Here's a search through 11 crystals of four elements for a volume per atom of 10.580 Å³ (tolerance 0.800 Å³). Each volume per atom is a PBEsol calculation in VASP, done one candidate at a time. Known mean atomic mass for all candidates:

```
candidate	structure	mean atomic mass (u)
ZrSiGe2O8	Pm	32.71
Ba2IBrF2	P4mm	86.58
CaTi3Pb2O9	P4mm	49.47
Hf2VRu2N5	I4/mmm	68.01
Li4AgAuSb2	P-4m2	72.02
Al3GaIn4Sb8	I-4m2	99.00
TiNbWC2	R3m	69.73
Li4Fe4As3P	Amm2	42.24
MgZn3CdTe5	R3m	97.09
Sc3Al3Ga2N8	Cmm2	29.21
LaMgAlO4	I4mm	36.31
```

Looking at earlier results for crystals of four elements, those with a higher mean atomic mass tend to have a larger volume per atom. I used that to pick candidates.

I started with Li4Fe4As3P, which gives 13.790 Å³. Too high. Moving to a lower mean atomic mass, the next candidate is ZrSiGe2O8 (32.71 u), which gives 9.844 Å³. This one meets the target of 10.580 Å³, so the search ends here after two runs.